Calculations with MS2, performed in GPAW, are used to find the pressure that brings the band gap of MgCdSn2O6 (R3) to 2.00 eV within 0.02 eV. Structural relaxation was carried out with PBE before the calculations reported here. Runs are possible at 0, 4, 8 and 16 GPa only, and no other settings were considered.

The first calculation, at 0 GPa, gives 1.83 eV. Since the value at the extreme setting used first was too low, the search was continued on the only remaining side, with 8 GPa. A value of 2.07 eV was obtained. A linear estimate from the last two runs places the target at about 5.7 GPa. The calculation is therefore performed at 4 GPa, the closest available setting, and yields 1.96 eV. The results for 4 GPa and 8 GPa, two adjacent settings, lie on either side of 2.00 eV, and both lie outside the tolerance. 4 GPa gives the closest value, 1.96 eV. A linear estimate between the two results places the target at about 5.5 GPa.

For reference, the full sequence of runs is provided in the table that follows.

```
pressure (GPa),band gap (eV)
0,1.83
8,2.07
4,1.96
```